We look for a crystal with a maximum zone-centre phonon frequency without LO shift of 306.90 cm⁻¹, give or take 20.00 cm⁻¹, among 10 crystals of space group P3m1. Each candidate is calculated in turn with PET-MAD-S 1.6 in UPET 0.3.1.

The table below gives the volume per atom for each candidate, taken from earlier calculations.

| candidate | volume per atom (Å³) |
|---|---|
| Hg4Pb2Te3S3 | 33.967 |
| AuPdSnBi | 22.992 |
| Al2BiAs | 27.407 |
| SiSn2Pb | 32.645 |
| AlB3AsN3 | 8.646 |
| Mg4Hg2Te3Se3 | 30.739 |
| Al3GaP2N6 | 10.830 |
| B2SbAs | 15.873 |
| Ga5SbAs2N4 | 15.420 |
| Al2GaBAs4 | 20.587 |

In crystals of space group P3m1, as earlier results show, the maximum zone-centre phonon frequency without LO shift mostly decreases as the volume per atom becomes larger. This served as our guide in the search. The first candidate is Al2GaBAs4, and its maximum zone-centre phonon frequency without LO shift comes out as 618.70 cm⁻¹. Since the value is too high, the next choice is Mg4Hg2Te3Se3, with a larger volume per atom of 30.739 Å³. Its result is 312.76 cm⁻¹. This is the crystal we were looking for, so the search ends here.